Among 10 crystals of space group P2_1/c, one with a minimum direct gap of 1.5 eV, within 0.1 eV, was to be found. Candidates were calculated one at a time with LDA in GPAW 26.7.0.

For each candidate, the mean atomic mass, which was known beforehand, is given in the following table.

```json
[
  {"candidate": "SiS2O6", "mean atomic mass (u)": 20.9},
  {"candidate": "SiTe2O6", "mean atomic mass (u)": 42.1},
  {"candidate": "SiSe2", "mean atomic mass (u)": 62.0},
  {"candidate": "La2HfPbO6", "mean atomic mass (u)": 76.0},
  {"candidate": "HfTiO4", "mean atomic mass (u)": 48.4},
  {"candidate": "FeAsS", "mean atomic mass (u)": 54.3},
  {"candidate": "SrLa2HfO6", "mean atomic mass (u)": 64.0},
  {"candidate": "BaSnS2", "mean atomic mass (u)": 80.0},
  {"candidate": "OsAsS", "mean atomic mass (u)": 99.1},
  {"candidate": "SiSe2O6", "mean atomic mass (u)": 31.3}
]
```

Among crystals of space group P2_1/c, earlier results indicate that the minimum direct gap is mostly smaller where the mean atomic mass is higher. This served as a guide in the search.

The first candidate taken was La2HfPbO6, and its minimum direct gap came out as 2.7 eV. To bring the result down, OsAsS was taken next, as its mean atomic mass of 99.1 u is higher. It gave 1.5 eV. This agrees with the target of 1.5 eV within the tolerance, and the search was concluded with this crystal. In total, two runs were made.